# Density of CaZn2Sb2 (P-3m1) as a function of pressure

This section records a search for the pressure at which the density of CaZn2Sb2 (P-3m1) equals 5.9 g/cm³ to within 0.1 g/cm³. All runs used PET-OMat-S in UPET 0.3.1. Only the settings 0, 2, 4 and 6 GPa are open to calculation here.

My first run was at 0 GPa, and the result is 5.3 g/cm³.

The current value is too low. From physics, pressure raises the density. The next setting is therefore 4 GPa, and there the value is 5.7 g/cm³.

Drawing a straight line through the last two points puts the target at about 6.0 GPa. At 6 GPa, the closest available setting, the result is 5.9 g/cm³.

With this result the search is finished, after three runs in total.